## Which of the crystals that contain aluminium has the wanted minimum direct gap

Which of 11 crystals that contain aluminium has a minimum direct gap of 3.39 eV, within 0.10 eV? The minimum direct gap is calculated for one candidate at a time. The calculations use HSE06@PBE in GPAW. The geometries were not relaxed in this step. They had been relaxed with PBE before.

Each candidate comes with a known mean atomic mass. The values are listed here.

\begin{tabular}{lr}
\hline
candidate & mean atomic mass (u) \\
\hline
AlGa3As2P2 (Amm2) & 55.99 \\
Al4N3F3 (C2) & 20.69 \\
Ga3AlN4 (P-43m) & 36.52 \\
KAlSiO4 (P6\_3) & 22.59 \\
AlGa2In3P6 (P31m) & 58.06 \\
Al3Sb2As (P-4m2) & 66.56 \\
Al4Sb3As (Amm2) & 68.52 \\
Al2GaAs3 (P3m1) & 58.08 \\
YAl3N4 (P3m1) & 28.23 \\
Ca2NbAlS6 (R3) & 39.24 \\
Al3BiO6 (R3) & 38.59 \\
\hline
\end{tabular}

Earlier results cover crystals that contain aluminium. In them, the minimum direct gap is mostly smaller where the mean atomic mass is higher. This helps decide which candidate to try.

The first candidate is Al4N3F3. Its minimum direct gap comes out at 4.48 eV. That is too high. So the next crystal should have a higher mean atomic mass. The choice is YAl3N4, with a mean atomic mass of 28.23 u. It gives 3.88 eV. The last two results define a straight line. That line meets the target at a mean atomic mass near 34.39 u. So Ga3AlN4 is next, at 36.52 u. It yields 3.40 eV. The search ends here. This crystal is the one sought.